Finding the biaxial strain in the (0001) plane that gives K5AuAsP (P6_3mc) its target volume per atom

At which biaxial strain in the (0001) plane does the volume per atom of K5AuAsP (P6_3mc) hit 31.6 Å³, within 0.1 Å³? We find out by running PBEsol+D3(BJ) calculations in SIESTA. Keep in mind that the calculations can only be done at -1.2, 0, +1.2 and +2.4 %.

At 0 %, the first result is 30.4 Å³. So far the result is too low. We know that stretching a crystal usually gives it more volume, so that points to +2.4 % as the next setting. It gives 31.6 Å³. That result is within the tolerance, which wraps up the search after two runs.